The target is a mean nearest-neighbour distance of 2.0775 Å for Hf3N2O3 (Cmcm), with an accepted deviation of 0.0008 Å. The required strain along [100] under uniaxial stress is found from a series of r2SCAN calculations in the unnamed code. Runs are possible at the following settings only: -2.25, -1.5, -0.75 and 0 %.

The first run is made at 0 % and gives 2.0868 Å. The next setting is -1.5 %, since the value so far is too high and stretching a crystal usually moves its atoms apart. The run with -1.5 % returns 2.0793 Å.

The value moved toward the target without reaching it. The setting is therefore advanced further, to -2.25 %, where 2.0752 Å is obtained. Neither -2.25 % nor -1.5 % gives a result within the tolerance, although the target of 2.0775 Å lies between their results and no setting exists between them. The nearest result is 2.0793 Å, obtained for -1.5 %. By straight-line interpolation, the target would be reached at about -1.83 %.